I searched for the pressure at which the calculated lattice parameter b of Ga2In4Sb3As3 (Amm2) equals 5.5875 Å within 0.0040 Å. All runs used PBE+D4 in CP2K. I could run the calculations only at the following settings: 0, 1.5, 3, 4.5 and 6 GPa.

My first calculation was made at 0 GPa and gave 5.6198 Å. The last result was too high, and because pressure usually shortens the lattice parameters, the following run used 1.5 GPa. It returned 5.5979 Å. The direction was correct, the distance not. At 3 GPa, further along, the result was 5.5793 Å. This search found no suitable setting. For the neighbouring settings 1.5 GPa and 3 GPa, the results lie on either side of 5.5875 Å, each outside the tolerance. I take 3 GPa, at 5.5793 Å, as the closest, and linear interpolation suggests about 2.3 GPa.